The question is which of 8 crystals that contain manganese reaches a Fermi velocity of 3.332 ×10⁵ m/s within 0.100 ×10⁵ m/s. Calculations with PBE+SOC in Elk address one candidate at a time. The crystal structures were relaxed beforehand with PBEsol. Candidates, with mean atomic mass as already known:

```
candidate          mean atomic mass (u)
MnZn (CsCl type)                     60
MnAl (CsCl type)                     41
MnNi (CsCl type)                     57
MnNiSe2 (P-3m1)                      68
MnS (rock salt)                      43
MnAlCd2 (Heusler)                    77
MnAu (CsCl type)                    126
MnAlAu2 (Heusler)                   119
```

Guide for the choice: in earlier results on crystals that contain manganese, those with a higher mean atomic mass mostly had a higher Fermi velocity.

MnZn is calculated first: 3.096 ×10⁵ m/s. That is too low. Next comes a crystal with a higher mean atomic mass: MnNiSe2, at 68 u. It gives 3.384 ×10⁵ m/s. This crystal matches the target of 3.332 ×10⁵ m/s. The search ends after two runs.